At what biaxial strain in the (001) plane does ZnSn3O4 (Pmm2) reach a volume per atom of 17.727 Å³, within 0.020 Å³? I addressed this with a series of MACE-MPA-0+D3(BJ) calculations in MACE 0.3.16. Calculations can be carried out only at the following settings: -2.25, -1.5, -0.75 and 0 %.

My first run used 0 % and gave a value of 17.984 Å³. It is known that stretching a crystal usually gives it more volume. As my value so far was too high, I moved to -0.75 %, where the calculation gave 17.854 Å³.

The last two runs, joined by a straight line, point to about -1.48 %. At -1.5 %, the closest available setting, I obtained 17.728 Å³. This lies within the tolerance around the target of 17.727 Å³, so I ended the search after three runs.